# Search over biaxial strain in the (100) plane for a target volume per atom in ZrSnSe2S2 (Cm)

The aim is to find the biaxial strain in the (100) plane for which ZrSnSe2S2 (Cm) has a volume per atom of 25.1 Å³, with a tolerance of 0.1 Å³. Each run is a calculation with r2SCAN+D3(BJ) in VASP. Keep in mind that runs exist for -2.4, -1.2, 0, +1.2 and +2.4 % only.

The first run, at +2.4 %, gives 25.4 Å³. At this point the result is too high. It is known that stretching a crystal usually gives it more volume. The search therefore continues with 0 %, and the value becomes 24.7 Å³. From a linear estimate based on the last two runs, the target should lie at about +1.4 %. Running at +1.2 %, the closest available setting, gives 25.1 Å³. Since this is within the tolerance, the search is complete.